The question is which of 16 crystals that contain caesium has a minimum direct gap of 5.053 eV, within 0.200 eV. I calculated the minimum direct gap with LDA in GPAW, one candidate at a time. Structural relaxation was done separately, with r2SCAN, before any of these values were calculated. The table lists the mean atomic mass of each candidate, which was known beforehand:

```
candidate	structure	mean atomic mass (u)
Cs2TaNbO6	Fm-3m	63.57
CsRb2ScF6	I4/m	46.28
CsHgAs3O6	R3	59.48
CsMgI3	P6_3/mmc	107.58
Cs2LiYCl6	Fm-3m	57.44
CsMgCl3	P6_3/mmc	52.71
Cs2SnBr6	Fm-3m	95.99
CsRbPtI6	F-43m	130.54
CsYSe2	R-3m	94.94
CsClO4	F-43m	38.73
Cs2SiCl2F4	I4/mmm	48.98
Cs3RbLi2In2Cl12	R3m	57.66
CsBaBr3	Pnma	101.99
Cs4SnPb3Br12	Im-3m	111.54
CsPbBr3	Pnma	115.96
Cs2Te3	Cmc2_1	129.72
```

What helps here is that, in earlier results for crystals that contain caesium, a higher mean atomic mass has mostly come with a smaller minimum direct gap. So the mean atomic mass can guide which one to check. I started with Cs2LiYCl6, which gives 4.725 eV. Since the result is below the target, I picked a crystal with a lower mean atomic mass, CsMgCl3 with 52.71 u, and got 4.900 eV. This one meets the target of 5.053 eV, so the search ends here after two runs.